The question is which of 9 films that contain gold has a maximum atomic spin moment of 0.95 μB, within 0.10 μB. I calculated the maximum atomic spin moment one candidate at a time with PBEsol in VASP. The table below lists the density of states near the Fermi level of every candidate, as known from earlier calculations.

```
candidate     crystal structure                     film  DOS within 0.2 eV of the Fermi level (states/eV per atom)
Ni3AuPd(100)                  –   7 Å, Au at the surface                                                        1.7
Ni4AuPt(110)                  –   8 Å, Au at the surface                                                        1.6
TiAu(110)                  Pmma                    6.1 Å                                                        1.1
Mn2Au5(100)                C2/m                    4.5 Å                                                        0.5
Ni2AuPt(110)                  –   8 Å, Au at the surface                                                        1.4
InCo2Au(100)                  –   7 Å, Co at the surface                                                        1.6
NiAu(001)                  C2/m                   12.9 Å                                                        1.2
BaMnAu2(110)             P4/mmm                    7.3 Å                                                        0.6
Fe2Au3(111)                   –  12 Å, Fe at the surface                                                        1.1
```

Among films that contain gold, a higher density of states near the Fermi level has mostly gone with a smaller maximum atomic spin moment in earlier results. I relied on that when picking candidates.

1. I began with Ni2AuPt(110). Its maximum atomic spin moment comes out at 0.68 μB.
2. To bring the value up, TiAu(110) is chosen for its lower density of states near the Fermi level (1.1 states/eV per atom). Result: 0.90 μB.

So this crystal is the answer, after two runs.